**Finding the strain along [100] under uniaxial stress that gives NiO (P4_2/mmc) a chosen volume per atom**

Let me now determine at which strain along [100] under uniaxial stress the volume per atom of NiO (P4_2/mmc) equals 9.139 Å³ to within 0.009 Å³. I calculate it with LDA, running CP2K. I can only run the calculation at -2, -1, 0, +1 and +2 %, so I will restrict the search to these settings.

I begin at 0 %, which gives 9.227 Å³. The value so far is too high. Since stretching a crystal usually gives it more volume, I move to -1 %, which gives 9.181 Å³. From a straight line through the two latest points I estimate about -1.9 %. So I run at -2 %, the nearest setting available, and find 9.134 Å³. That is within the tolerance, so I stop here.